Matching a required surface energy within films that contain boron

This entry records a search among 10 films that contain boron for one with a surface energy of 0.78 J/m², within 0.06 J/m². Candidates are calculated one after another with PET-OMat-S+D3(BJ), using UPET. Previously calculated values of the mean nearest-neighbour distance are as follows for each candidate.

| candidate | crystal structure | film | mean nearest-neighbour distance (Å) |
|---|---|---|---|
| AlGaB2N4(010) | Cm | 5.7 Å | 1.5862 |
| Ga2BAs3(11-20) | P3m1 | 5.8 Å | 2.2521 |
| AlB2AsP2(010) | Imm2 | 3.4 Å | 1.9843 |
| B5P3N2(010) | Imm2 | 14.8 Å | 1.6925 |
| BAs(110) | zinc blende | 6.8 Å | 2.0284 |
| InBSbP(11-20) | P3m1 | 5.8 Å | 2.1525 |
| CaB6(110) | Pm-3m | 5.9 Å | 1.8542 |
| AlB3As2P2(010) | Cm | 3.4 Å | 1.9589 |
| B3PN2(100) | Imm2 | 6.9 Å | 1.5958 |
| Al2BAs3(010) | Imm2 | 11.4 Å | 2.2262 |

For films that contain boron, previous results suggest that the surface energy is mostly lower when the mean nearest-neighbour distance is larger, and the candidates are chosen with this in mind. First, BAs(110) is calculated: 1.89 J/m². The value is above the target. The next candidate has a larger mean nearest-neighbour distance: Ga2BAs3(11-20), at 2.2521 Å, which gives 0.75 J/m². With this result the crystal sought has been found, and the search ends.